The task is to find, among 12 crystals of space group F-43m, a crystal whose Fermi velocity is 10.47 ×10⁵ m/s, within 0.30 ×10⁵ m/s. Each candidate is calculated in turn with PBEsol as implemented in Quantum ESPRESSO 7.5. For each candidate, the volume per atom from earlier calculations is given in the table below.

| candidate | volume per atom (Å³) |
|---|---|
| NaPtRhBi | 17.709 |
| AlCoNiCu | 11.216 |
| MnNiRhSn | 14.219 |
| CuAgPdSn | 15.862 |
| Li2AlRu | 13.043 |
| Li2AlPt | 13.443 |
| NiCuAgSn | 14.788 |
| AlNi2Au | 12.801 |
| Li2CuSn | 14.969 |
| LiInPtPb | 18.847 |
| InCoNiCu | 12.817 |
| MnAlCoSi | 10.868 |

In crystals of space group F-43m, as earlier results show, those with a larger volume per atom mostly also have a higher Fermi velocity. The search is directed accordingly. Starting with AlNi2Au, we obtain a Fermi velocity of 5.37 ×10⁵ m/s. This is too low, so a crystal with a larger volume per atom comes next: CuAgPdSn, whose volume per atom is 15.862 Å³. It gives 10.37 ×10⁵ m/s. The search thus ends with this crystal, which meets the target within the tolerance.